Using r2SCAN in VASP, I look for the biaxial strain in the (001) plane at which AmO2 (fluorite) reaches a mean nearest-neighbour distance of 2.343 Å, within 0.001 Å. Runs are available at 0, +0.75, +1.5 and +2.25 % and at no other settings.

My first run is at 0 %. It gives 2.327 Å.

My current result is too low, and stretching a crystal usually moves its atoms apart. I therefore chose +1.5 % and obtained 2.343 Å. This result lies within the tolerance of the target, and I stop after two runs.